# The biaxial strain in the (100) plane that gives ZrTi2N2O (I4mm) a chosen mean nearest-neighbour distance

For ZrTi2N2O (I4mm), the mean nearest-neighbour distance depends on biaxial strain in the (100) plane. The aim is a value of 2.123 Å, within 0.001 Å. The calculations are done with MACE-MPA-0 in MACE. The settings at which a calculation may be performed are restricted to 0, +0.5, +1 and +1.5 %.

Start at 0 %. The result is 2.117 Å.

So far the result was too low. It is known that stretching a crystal usually moves its atoms apart. That pointed to +1 % as the next setting. The run gave 2.124 Å.

The value is close enough to the target. No further runs are needed.